Choosing the biaxial strain in the (100) plane at which Ga2O3 (C2/m) attains a required density

This section looks for the biaxial strain in the (100) plane at which the density of Ga2O3 (C2/m) comes to 6.043 g/cm³ (to within 0.010 g/cm³). The calculations use r2SCAN in the unnamed plane-wave code. Calculations can be run only at the following settings: -2.4, -1.2, 0, +1.2 and +2.4 %.

Starting at 0 %, we obtain 5.926 g/cm³. The current value is too low. It is known that stretching a crystal usually lowers its density, so the appropriate next step is -2.4 %, for which the value is 6.045 g/cm³. This is within the tolerance of the target, and the search is complete. Between the runs, the value should equal 6.043 g/cm³ exactly at about -2.36 %, by interpolation.